# Search over biaxial strain in the (0001) plane for the Fermi velocity of TaVSiC (R3m)

TaVSiC (R3m): vary biaxial strain in the (0001) plane until the Fermi velocity is 3.558 ×10⁵ m/s (tolerance 0.010 ×10⁵ m/s). Calculated with PBE using GPAW. Runs are available only at 0, +0.75, +1.5 and +2.25 %.

Initial setting 0 %, result 3.470 ×10⁵ m/s. Result of the first run is below the target. That run already sat at the limit of the range, so the search can only move one way. +1.5 % gives 3.580 ×10⁵ m/s. Bracketed by 0 % and +1.5 %. Run at +0.75 %, in between: 3.525 ×10⁵ m/s. Search ends without a match. The target, 3.558 ×10⁵ m/s, falls between the results for the adjacent settings +0.75 % and +1.5 %, and both miss the tolerance. +1.5 % comes closest with 3.580 ×10⁵ m/s. A straight line between them crosses the target near +1.20 %.